# Screening crystals that contain zinc by band gap

Among 10 crystals that contain zinc, we look for one with a band gap of 0.6 eV, within 0.1 eV. The band gap is calculated for one candidate at a time with HSE03 in VASP 6.6.1. The crystal structures used here had been relaxed beforehand with a different method, r2SCAN. We already know the mean atomic mass of all candidates. The table lists it.

```
candidate          mean atomic mass (u)
Mg2Zn2SiGeO8 (Cm)                 29.15
ZnCu2GeSe4 (I-4)                  72.62
ZnCu2GeTeSe3 (P1)                 78.70
ZnBi2O6 (Pmn2_1)                  64.37
Zn4TeSe2S (Cm)                    72.39
ZnGeAs2 (I-42d)                   71.96
ZnSe (wurtzite)                   72.18
MgZnGeO4 (Cm)                     32.33
Zn5Te3Se2 (C2/m)                  86.76
ZnCdO2 (P3m1)                     52.45
```

Previous results for crystals that contain zinc point to a pattern. Those with a higher mean atomic mass tend to have a smaller band gap, and this pattern steers the search.

The calculation for ZnCdO2, the first candidate, gives 1.0 eV.

To bring the value down toward the target, we take ZnBi2O6, with a higher mean atomic mass of 64.37 u. Its result is 0.7 eV.

That result lies within the tolerance, which makes this crystal the one being sought. The search ends after two runs.